Which of 8 crystals of space group R-3m that contain chlorine has a maximum zone-centre phonon frequency without LO shift of 344.1 cm⁻¹, to within 10.0 cm⁻¹? To find out, the maximum zone-centre phonon frequency without LO shift is calculated for one candidate at a time with PET-OMat-S+D3(BJ) in UPET.

For each candidate, the volume per atom has already been calculated. Those values are as follows.

\begin{tabular}{lr}
\hline
candidate & volume per atom (Å³) \\
\hline
InAuCl4 & 25.114 \\
K2BrCl & 33.015 \\
CdCl2 & 25.208 \\
Li2HCl & 12.273 \\
Cs4MnAs2Cl12 & 29.362 \\
Zn3CdCl8 & 22.300 \\
Cs2BrCl & 45.190 \\
NiCl2 & 19.369 \\
\hline
\end{tabular}

For crystals of space group R-3m that contain chlorine, past results indicate that the volume per atom and the maximum zone-centre phonon frequency without LO shift tend to move in opposite directions. A larger volume per atom therefore points to a lower maximum zone-centre phonon frequency without LO shift, which informs the next choice.

The first candidate is CdCl2, with a maximum zone-centre phonon frequency without LO shift of 221.0 cm⁻¹.

Since the value is below the target, a crystal with a smaller volume per atom comes next. NiCl2, whose volume per atom is 19.369 Å³, yields 262.4 cm⁻¹.

The last result is too low. Going to a smaller volume per atom means Li2HCl, with 12.273 Å³, and its result is 800.2 cm⁻¹.

That brings the search to a close, empty-handed. Both the rule used to pick candidates and the results in hand indicate that the crystal sought would have a volume per atom in the range from 12.273 Å³ to 19.369 Å³. There is, though, no candidate yet to be tried within that range. Across all three runs, the nearest figure was 262.4 cm⁻¹, for NiCl2.